The question is which pressure brings the volume per atom of NiPtAsI (P3m1) to 19.1 Å³, within 0.1 Å³. Runs with PBE in CP2K are used to find it. Each calculation must use one of the settings 0, 2, 4 and 6 GPa. Settings outside this list are not available.

Starting at 0 GPa, the calculation returns 20.5 Å³.

The value obtained so far was too high. It is known that pressure lowers the volume per atom. The next run therefore used 2 GPa, on the side this points to. It gave 19.9 Å³.

Drawing a straight line through the last two points places the target near 4.7 GPa. At 4 GPa, the nearest setting, the result is 19.5 Å³.

A linear estimate puts the target at roughly 6.0 GPa. The nearest setting, 6 GPa, gives 19.1 Å³.

The result meets the target of 19.1 Å³ within the tolerance. No further run is needed, and the search ends after four runs.